For TiRu (CsCl type), the strain along [001] under uniaxial stress giving a density of 8.469 g/cm³ within 0.007 g/cm³ is sought by calculation (PBE, VASP 6.6.1). Available settings for the runs: 0, +1, +2 and +3 %. No other values can be run.

Starting at +1 %, the result is 8.424 g/cm³. Value too low at this point. Because stretching a crystal usually lowers its density, the correction points toward 0 %. Run at 0 %: 8.468 g/cm³. The target was 8.469 g/cm³, and this result is within tolerance. Done.